Problem: at which strain along [001] under uniaxial stress does the mean nearest-neighbour distance of Ge (diamond) reach 2.497 Å, to within 0.001 Å? This is answered by calculations with PBE in VASP 6.6.1. The available settings are -2, -1, 0, +1 and +2 %. Runs cannot be performed anywhere else.

We start at 0 % and obtain 2.493 Å. So far the result is too low, and stretching a crystal usually moves its atoms apart. This points to +2 %, where we obtain 2.502 Å. A linear estimate from the last two runs puts the target near +0.9 %. We take the closest setting, +1 %, and obtain 2.497 Å. That is close enough to the target, so we stop here.